The aim is to find, among 9 crystals of three elements, a crystal whose volume per atom comes to 12.1 Å³ within 0.6 Å³. The volume per atom of one candidate at a time is calculated with PBE+D2 in ABINIT 10.8.3. Each candidate's mean atomic mass was already known, and these values are collected below.

\begin{tabular}{lrr}
\hline
candidate & structure & mean atomic mass (u) \\
\hline
GaAlP2 & P3m1 & 39.66 \\
Na2HCl & R-3m & 20.61 \\
ZnSnS2 & P-6m2 & 62.05 \\
MoTeSe & P6\_3mc & 100.84 \\
TiSiC2 & P3m1 & 24.99 \\
GaAlAs2 & P3m1 & 61.64 \\
GaAlN2 & P3m1 & 31.18 \\
B2PN & P-6m2 & 16.65 \\
ZnSnTe2 & P-6m2 & 109.82 \\
\hline
\end{tabular}

The choice of candidates followed a trend seen in earlier results for crystals of three elements, where a higher mean atomic mass mostly comes with a larger volume per atom. Calculating GaAlAs2 first yields a volume per atom of 22.4 Å³. To bring the value down, the search turns to B2PN, which has a lower mean atomic mass of 16.65 u. Its result is 11.7 Å³. That result matches the target of 12.1 Å³, so this crystal is the one that was sought.